### Niobium-doped crystals that contain sulfur: search for a given maximum gap near the Fermi level

The question was which of 11 niobium-doped crystals that contain sulfur has a maximum gap near the Fermi level of 0.41 eV, within 0.02 eV. We calculated the maximum gap near the Fermi level for one candidate at a time with r2SCAN+D3(BJ) in VASP.

From earlier calculations we had the following values of distance to the site's neighbours for the candidates.

| candidate | crystal structure | defect | mean distance to neighbours (Å) |
|---|---|---|---|
| WSeS | P-6m2 | Nb-doped, cell of 24 atoms | 2.45 |
| WMo3S8 | Imm2 | Nb-doped, cell of 24 atoms | 2.43 |
| Sn3Se4S2 | P3m1 | Nb-doped, cell of 36 atoms | 2.57 |
| MoS2 | P6_3/mmc | Nb-doped, cell of 24 atoms | 2.43 |
| Mo2TeS3 | P3m1 | Nb-doped, cell of 24 atoms | 2.46 |
| WMoSe2S2 | P3m1 | Nb-doped, cell of 48 atoms | 2.50 |
| W3MoS8 | Pmm2 | Nb-doped, cell of 24 atoms | 2.44 |
| SiS2 | CdI2 type | Nb-doped, cell of 27 atoms | 2.45 |
| ZrTiS4 | P-3m1 | Nb-doped, cell of 24 atoms | 2.47 |
| PtSnSe2S2 | P2/m | Nb-doped, cell of 24 atoms | 2.59 |
| WMoS4 | P-6m2 | Nb-doped, cell of 24 atoms | 2.44 |

Earlier results had shown that, for niobium-doped crystals that contain sulfur, the distance to the site's neighbours and maximum gap near the Fermi level mostly move in opposite directions, a larger distance to the site's neighbours going with a smaller maximum gap near the Fermi level. This informed the choice.

1. We started with Nb-doped ZrTiS4, which gave 0.21 eV.
2. Too low. The next candidate, Nb-doped WMo3S8, had a smaller distance to the site's neighbours of 2.43 Å and came out at 0.48 eV.
3. Too high. The next candidate, Nb-doped SiS2, had a larger distance to the site's neighbours of 2.45 Å and came out at 0.90 eV.
4. The result of Nb-doped SiS2 moved away from the target despite its distance to the site's neighbours, so the rule of thumb did not hold here. We continued. Since the result was too high, we chose Nb-doped Mo2TeS3, with a larger distance to the site's neighbours (2.46 Å). Its result was 0.40 eV.

So this was the crystal in question, found after four runs.